# Finding a suitable density of states near the Fermi level among crystals that contain carbon

The task was to find which of 10 crystals that contain carbon had a density of states near the Fermi level of 0.35 states/eV per atom, within 0.01 states/eV per atom. The density of states near the Fermi level was calculated with LDA in Quantum ESPRESSO 7.5 for one candidate at a time. The atomic positions and cell shapes came from an earlier relaxation with rev-vdW-DF2. The known mean atomic mass of the candidates is listed in the next table.

| candidate | mean atomic mass (u) |
|---|---|
| GeSn4C3 (R3m) | 72.9 |
| GaCBr (P-3m1) | 53.9 |
| Ge2PbC3 (P3m1) | 64.7 |
| Si2GeSnC2 (P3m1) | 45.3 |
| SnC (Imm2) | 65.4 |
| Sn3C2 (Imm2) | 76.0 |
| Si3Sn2C5 (R3m) | 38.2 |
| Si2SnC (R3m) | 46.7 |
| Si3GePb2C4 (R3m) | 61.9 |
| PtSiSnC (P3m1) | 88.5 |

Earlier results for crystals that contain carbon showed that those with a higher mean atomic mass mostly had a higher density of states near the Fermi level, and this was used to guide the choice of candidates. First, Ge2PbC3 was calculated, giving a density of states near the Fermi level of 0.18 states/eV per atom. To bring the value up, a candidate with a higher mean atomic mass was needed. The choice was PtSiSnC, at 88.5 u, and its result was 0.35 states/eV per atom. This was the crystal that was being looked for, so the search ended.